Biaxial strain in the (0001) plane required for a given density of V2GaC (P6_3/mmc)

For V2GaC (P6_3/mmc), the biaxial strain in the (0001) plane is varied until the density equals 6.380 g/cm³ within 0.010 g/cm³. Each run uses r2SCAN in VASP. The available settings are restricted to -1, 0, +1 and +2 %.

Starting point: 0 %, with a result of 6.457 g/cm³. +2 % is chosen next because the value so far is too high and stretching a crystal usually lowers its density. It gives 6.304 g/cm³. By a linear estimate through the last two points, the target lies at about +1.0 %. The next run uses +1 % and yields 6.380 g/cm³. The value is within the tolerance. The search ends.

The table that follows summarizes every run, in the order in which it was made.

```
strain (%)  density (g/cm³)
0                     6.457
2                     6.304
1                     6.380
```